The task is to find the biaxial strain in the (110) plane at which AgGaS2 (I-42d) has a band gap of 2.28 eV, within 0.01 eV. For this, calculations are made with HSE06 in VASP 6.6.1. The choice of settings is limited, since a run can be set up only at -1.6, -0.8, 0, +0.8 and +1.6 %.

First, the calculation is run at -0.8 %, giving 2.30 eV.

Here the result lies too high. To find out which way to go, a second run is needed, and it is made at +0.8 %. A value of 2.24 eV is obtained.

The next setting is found with a straight line through the last two runs, which meets the target at about -0.27 %. At 0 %, the nearest setting available, a value of 2.27 eV is obtained.

The difference from the target, 2.28 eV, is now within the tolerance, so the search can be ended.